Among 10 crystals of three elements, one with a density of 5.30 g/cm³, within 0.30 g/cm³, is sought. Each candidate gets its own MACE-MPA-0 calculation in MACE. For guidance, the known mean atomic mass of all candidates:

| candidate | structure | mean atomic mass (u) |
|---|---|---|
| Al3CoNi | Imm2 | 39.7 |
| Al6Cu2Ru | I4/mmm | 43.3 |
| YFeO3 | P6_3/mmc | 38.5 |
| MnCoPd6 | P4/mmm | 94.0 |
| Sc6InN7 | C2/m | 34.5 |
| Hf3TiC4 | Cmmm | 78.9 |
| Pt2WMo | Pmm2 | 167.5 |
| CdCo6Ge6 | P6/mmm | 69.4 |
| K2AuBi | Cmcm | 121.0 |
| Si5SnN8 | Pm | 26.5 |

Guide for the choice: in earlier results for crystals of three elements, mean atomic mass and density mostly rise together, a higher mean atomic mass with a higher density. First candidate: Si5SnN8, with a density of 3.83 g/cm³. Since the value is too low, Al3CoNi is tried next for its higher mean atomic mass of 39.7 u. It gives 5.00 g/cm³. Close enough to 5.30 g/cm³, so this crystal is the one looked for.